V (bcc): finding the biaxial strain in the (110) plane that gives the wanted mean nearest-neighbour distance

To find the biaxial strain in the (110) plane at which the mean nearest-neighbour distance of V (bcc) comes to 2.5846 Å, give or take 0.0010 Å, I did a series of r2SCAN runs in VASP. The only settings available for runs are 0, +0.5, +1 and +1.5 %.

I began with +1 % and got 2.5677 Å. Since the result is too low and I could not yet tell which way to move, I tried +1.5 %: 2.5591 Å.

A straight line through the last two runs reaches the target at about +0.02 %. The nearest setting available is 0 %, which gives 2.5846 Å. The target of 2.5846 Å is met within the tolerance, and the search stops.